Question: what biaxial strain in the (001) plane gives Al3Ga3In2N8 (Pm) a band gap of 0.868 eV, within 0.009 eV? The runs below use PBEsol as implemented in Quantum ESPRESSO 7.5. I can run calculations only at the following settings: -3, -2, -1 and 0 %.

At 0 %, the result is 1.055 eV. My first run used the setting at one end of the range, and its result came out too high. That leaves only settings on one side, so I ran -2 % next, which gives 0.946 eV.

Drawing a straight line through the last two results puts the target near -3.4 %. At -3 %, the nearest setting, I obtain 0.870 eV. This meets the target within the tolerance, which ends the search after three runs.